## Search over share of Ga replaced by Al for a target lattice parameter a in LiGaO2 (P4/mmm)

The aim here is to find the share of Ga replaced by Al at which the lattice parameter a of LiGaO2 (P4/mmm) reaches 2.9724 Å within 0.0060 Å, using MACE-MPA-0 calculations in MACE. Runs are available at 0, 33.3, 66.7 and 100 % and at no other settings, which means the setting in question can only be one of these.

At 100 %, the first value obtained is 2.8844 Å.

With the first run placed at an extreme setting and its result too low, the remaining choices all lay on one side of it. The search therefore continued with 66.7 %, and the result there was 2.9238 Å.

Drawing a straight line through the two most recent points puts the target at roughly 26 %, and the run at 33.3 %, the nearest available setting, yields 2.9580 Å.

Since the step was in the right direction yet too small, the next setting, 0 %, lies further on. It gives 2.9891 Å.

The settings 0 % and 33.3 % sit next to each other and their results enclose 2.9724 Å, but both fall outside the tolerance. Of the two, 33.3 % comes closest, at 2.9580 Å. A straight line drawn between the results meets the target at roughly 18 %.

The table below lists every run described above, in the order in which it was carried out.

```
share replaced (%),a (Å)
100,2.8844
66.7,2.9238
33.3,2.9580
0,2.9891
```